# The lattice parameter a across crystals of space group P-6m2 and a match to the target

Here is how I searched 9 crystals of space group P-6m2 for a lattice parameter a of 5.833 Å, to within 0.090 Å. Each candidate was calculated separately with HSE12s in the unnamed plane-wave code. For guidance I used the known mean atomic mass of each candidate, given in this table.

| candidate | mean atomic mass (u) |
|---|---|
| ZrNi6Si4 | 50.5 |
| TaNb7N8 | 59.0 |
| TaNi6Si4 | 58.7 |
| TaRuGe | 118.2 |
| TiNi6Si4 | 46.6 |
| RuMoGe | 89.9 |
| NbRuGe | 88.9 |
| Ta7NbN8 | 92.0 |
| VRuGe | 74.9 |

Among crystals of space group P-6m2, a higher mean atomic mass has mostly gone with a smaller lattice parameter a in earlier results. I let that steer which candidate to try.

I began with TaNi6Si4 and found a lattice parameter a of 6.503 Å. Too high. Next I took TaNb7N8, whose mean atomic mass is higher (59.0 u), and got 5.886 Å. TaNb7N8 meets the target with 5.886 Å. It took two runs.